The density of states near the Fermi level of 11 crystals of space group P4/mmm that contain molybdenum is calculated one by one with PBE in Quantum ESPRESSO 7.5 until one comes to 1.28 states/eV per atom within 0.02 states/eV per atom. The following values of volume per atom come from earlier calculations on the candidates.

| candidate | volume per atom (Å³) |
|---|---|
| TiAl5CoMo | 14.690 |
| AlRu2Mo | 14.280 |
| NbMoCN | 10.705 |
| Al5Mo3 | 15.305 |
| NbMo3 | 16.272 |
| TiMo | 16.287 |
| AgMo3 | 16.336 |
| TiMo3 | 15.739 |
| TiTaMo2 | 16.359 |
| RuMo | 14.812 |
| Co2IrMo | 12.684 |

Earlier results for crystals of space group P4/mmm that contain molybdenum show that those with a larger volume per atom mostly have a higher density of states near the Fermi level. This trend guides the choice of candidates, and it applies only to crystals of space group P4/mmm that contain molybdenum. First candidate: AlRu2Mo, giving 0.68 states/eV per atom. The next candidate, TiTaMo2, has a larger volume per atom of 16.359 Å³ and gives 1.27 states/eV per atom. This matches the target of 1.28 states/eV per atom within the tolerance, so the crystal is the one looked for.